At what pressure does Li2S (antifluorite) reach a density of 1.84 g/cm³, within 0.03 g/cm³? I addressed this with a series of PBEsol calculations in Quantum ESPRESSO 7.5. Calculations can be carried out only at the following settings: 0, 5, 10, 15 and 20 GPa.

I began at 0 GPa and obtained 1.69 g/cm³. The value obtained so far was too low. Since pressure raises the density, I chose 5 GPa as the next setting, which gave 1.86 g/cm³. This lies within the tolerance around the target of 1.84 g/cm³, so I ended the search after two runs.